## Progress on screening crystals that contain nickel by density of states near the Fermi level

We have 9 crystals that contain nickel and want one whose density of states near the Fermi level is 1.11 states/eV per atom, give or take 0.04 states/eV per atom. The density of states near the Fermi level is calculated with PBEsol in Quantum ESPRESSO, one candidate at a time.

For guidance we have the mean atomic mass of all candidates, as follows:

| candidate | structure | mean atomic mass (u) |
|---|---|---|
| CoNiPd2 | Pmmm | 82.6 |
| Ni6Ge2P | P-62m | 58.7 |
| MgNiPI | Pmm2 | 60.2 |
| FeCo3Ni3Pt | P4mm | 75.5 |
| NiGe | CsCl type | 65.7 |
| Co2NiIr | P3m1 | 92.2 |
| Ni3Ru4 | I4/mmm | 82.9 |
| CoNi2PdB4 | Pm | 40.7 |
| Ni3PtGe4 | Pm | 82.7 |

For crystals that contain nickel, past results suggest that a higher density of states near the Fermi level usually comes with a higher mean atomic mass. We pick candidates with that in mind.

Starting with Ni6Ge2P, we get a density of states near the Fermi level of 0.23 states/eV per atom. To bring the value up to the target, we chose a crystal with a higher mean atomic mass, namely Ni3Ru4 at 82.9 u. The result is 1.28 states/eV per atom. A straight line through the last two results puts the target at a mean atomic mass of about 79.0 u. Of the candidates left, FeCo3Ni3Pt comes closest, with 75.5 u, and it gives 0.97 states/eV per atom. The straight line through the last two results reaches the target at a mean atomic mass of about 78.8 u, so CoNiPd2, with 82.6 u, is next. It comes out at 1.19 states/eV per atom. The search ends here without a match. Going by the results so far and the rule that guided the search, the crystal we want should have a mean atomic mass between 75.5 u and 82.6 u, but none of the untried candidates falls in that range. The closest result came from CoNiPd2, at 1.19 states/eV per atom.